The volume per atom of La2O3 (P-3m1) should come to 16.941 Å³ (tolerance 0.030 Å³). The biaxial strain in the (11-20) plane is varied, and each setting is calculated with PET-OMat-S in UPET. Runs can be done only at -2, -1, 0, +1 and +2 %.

The first setting tried is 0 %, which gives 16.592 Å³. Current value too low. As stretching a crystal usually gives it more volume, +1 % is the setting to try now. It gives 16.761 Å³. Drawing a straight line through the two latest results points to roughly +2.1 %. At +2 %, the nearest setting, the value is 16.931 Å³. Target reached, and the search ends after three runs.

All runs described above are listed below in the order they were made.

```
strain (%),volume per atom (Å³)
0,16.592
1,16.761
2,16.931
```